## Na (Pm-3n): setting the density by means of share of Na replaced by W

The aim is to find the share of Na replaced by W at which the density of Na (Pm-3n) reaches 19.2 g/cm³, within 0.9 g/cm³. This is determined by calculations with PBE in GPAW. Runs can be carried out at 0, 12.5, 62.5, 87.5 and 100 % only.

The search begins at 12.5 %, where the result is 2.4 g/cm³. As the value is too low and its dependence on the setting is not yet known, the next run is made at 87.5 %, with the result 16.5 g/cm³. Since the previous step moved toward the target without reaching it, the setting is advanced to 100 %, where the result is 18.7 g/cm³. This value agrees with the target of 19.2 g/cm³ within the tolerance, so no further run is required.

A complete record of the runs described above, in the order of execution, is given below.

```
share replaced (%),density (g/cm³)
12.5,2.4
87.5,16.5
100,18.7
```